Tin-doped crystals: locating a target substitution energy

Which of 9 tin-doped crystals has a substitution energy of -0.20 eV, within 0.05 eV? Candidates are calculated one after another with PBEsol in the unnamed code. From earlier calculations, the change in volume per atom of every candidate is already known:

```json
[
  {"candidate": "Al3Sb2P", "crystal structure": "Imm2", "defect": "Sn-doped, cell of 30 atoms", "change in volume (%)": 1.671},
  {"candidate": "Ga2AgAsSe2", "crystal structure": "I-4m2", "defect": "Sn-doped, cell of 30 atoms", "change in volume (%)": 2.053},
  {"candidate": "FeSi", "crystal structure": "CsCl type", "defect": "Sn-doped, cell of 32 atoms", "change in volume (%)": 2.950},
  {"candidate": "FeGe2", "crystal structure": "I4/mcm", "defect": "Sn-doped, cell of 24 atoms", "change in volume (%)": 2.062},
  {"candidate": "Al2SbAs", "crystal structure": "R3m", "defect": "Sn-doped, cell of 32 atoms", "change in volume (%)": 1.739},
  {"candidate": "ZnAg2GeSe4", "crystal structure": "I-4", "defect": "Sn-doped, cell of 40 atoms", "change in volume (%)": 1.148},
  {"candidate": "Ti2GaN", "crystal structure": "P6_3/mmc", "defect": "Sn-doped, cell of 32 atoms", "change in volume (%)": 1.239},
  {"candidate": "Ti3In", "crystal structure": "P6_3/mmc", "defect": "Sn-doped, cell of 24 atoms", "change in volume (%)": -0.141},
  {"candidate": "CsEuSi4", "crystal structure": "Pmmm", "defect": "Sn-doped, cell of 24 atoms", "change in volume (%)": 2.036}
]
```

In earlier results for tin-doped crystals, crystals whose change in volume per atom is larger mostly had a higher substitution energy. The search follows this rule within the family.

For Sn-doped Ti2GaN, the first candidate, the calculation gives 0.28 eV.

Since the result exceeds the target, Sn-doped ZnAg2GeSe4 follows, its change in volume per atom being smaller at 1.148 %. The result is -0.21 eV.

That value meets the target of -0.20 eV, so this crystal is the one looked for.